### Looking through crystals of four elements for a given effective hole mass

Among 11 crystals of four elements, I searched for one with an effective hole mass of 1.349 mₑ, to within 0.050 mₑ, calculating candidates one by one with r2SCAN in VASP. For reference, here is the minimum direct gap of every candidate from earlier calculations.

```
candidate,minimum direct gap (eV)
Y2Sc2InN5 (C2/m),1.61
Sc6GaInN8 (C2),1.36
YSc4In3N8 (Pm),1.41
Si2GeSnO8 (Pm),3.15
B5Sb2AsP2 (R3m),1.50
Al3Ga3SbAs5 (Cm),0.92
K2AgSbS4 (Fddd),2.17
ScInB2S6 (R-3),2.00
BaTiFe2O6 (R3),1.55
Cs2TiI3Br3 (R3m),1.24
La3GeN3O2 (Fmm2),2.40
```

Among crystals of four elements, a larger minimum direct gap has mostly gone with a larger effective hole mass in earlier results, so I let that guide which candidate to try.

1. The first candidate is Al3Ga3SbAs5, and its effective hole mass comes out as 0.194 mₑ.
2. Too low, so I move to a larger minimum direct gap and pick La3GeN3O2 (2.40 eV). The result is 1.116 mₑ.
3. The value falls short, so the next candidate is Si2GeSnO8, with the larger minimum direct gap of 3.15 eV. I get 1.384 mₑ.

So this is the one, found after three runs.